### Dependence of the volume per atom of Ga8Se5S3 (P3m1) on biaxial strain in the (0001) plane

Calculations with r2SCAN+D3(BJ) in VASP 6.6.1 are used to find the biaxial strain in the (0001) plane at which the volume per atom of Ga8Se5S3 (P3m1) is 23.38 Å³, within 0.05 Å³. The available runs are restricted to -1, 0, +1 and +2 %, and no intermediate settings can be computed.

The search begins at -1 %, where the value is 22.99 Å³. The current value is too low. It is known that stretching a crystal usually gives it more volume. The search therefore moves to 0 %, which yields 23.36 Å³. With this result inside the tolerance, the search ends.